Pd5B (I4/mmm): determination of the strain along [110] under uniaxial stress required for a specified transverse strain

At what strain along [110] under uniaxial stress does Pd5B (I4/mmm) have a transverse strain of -0.7 %, within 0.1 %? This is determined by calculation, using PET-OMAD-S in UPET 0.3.1. The settings that can be calculated are -2.4, -1.2, +1.2 and +2.4 %. Values in between cannot be run.

The initial run was made at -2.4 % and gave 0.9 %.
The result stands too high, and a crystal that is stretched in one direction usually shrinks across it. On that basis -1.2 % is chosen next and gives 0.4 %.
A straight line through the last two runs suggests +1.4 %. The nearest setting that can be used is +1.2 %, giving -0.4 %.
On a linear estimate the target lies at roughly +2.1 %, so the next run was at +2.4 %. It gives -0.8 %.
This is within tolerance of the target, so the search ends after four runs.